The question is which strain along [001] under uniaxial stress brings the density of Al3Ga3Au2Ir2 (Pm) to 11.090 g/cm³, within 0.007 g/cm³. Calculations with LDA in VASP answer it. The available settings are -1.6, -0.8, 0, +0.8 and +1.6 %. No others can be run.

First setting: 0 %. Result: 11.022 g/cm³. So far the result is too low. Since stretching a crystal usually lowers its density, the next setting is -0.8 %. It gave 11.057 g/cm³.

A straight line through the last two runs reaches the target near -1.55 %. The nearest available setting is -1.6 %. It gives 11.092 g/cm³. This is close enough to 11.090 g/cm³. The search is complete.